### A search among crystals of three elements for a crystal with a given minimum direct gap

This protocol describes a search through 11 crystals of three elements for a minimum direct gap of 3.0 eV, within 0.1 eV. The candidates are calculated one by one with VASP at the revPBE level. All structures come from a preceding relaxation carried out with r2SCAN.

The table below lists the mean atomic mass of each candidate, which is already known.

| candidate | structure | mean atomic mass (u) |
|---|---|---|
| ZrHf3O8 | Cmmm | 62.9 |
| MoPb2O5 | C2/m | 73.8 |
| CaTiO3 | Pnma | 27.2 |
| Rb2PdC2 | P-3m1 | 60.3 |
| Si3CO8 | P3 | 18.7 |
| Si3GeO8 | P3 | 23.7 |
| Si3SnO8 | P3 | 27.6 |
| Mg4Zn3O7 | C2/m | 29.0 |
| In2Ge2O7 | Fd-3m | 44.3 |
| ScTaO4 | Cmc2_1 | 48.3 |
| TiSi3O8 | P3 | 21.7 |

Among crystals of three elements, a higher mean atomic mass mostly goes with a smaller minimum direct gap, as earlier results show. We use this to choose which candidate to calculate. The first calculation, for ZrHf3O8, gives 3.8 eV. The result is above the target. We therefore choose a candidate with a higher mean atomic mass, namely MoPb2O5 (73.8 u), and obtain 3.0 eV. The search is complete: this is the crystal we were after, found after two runs.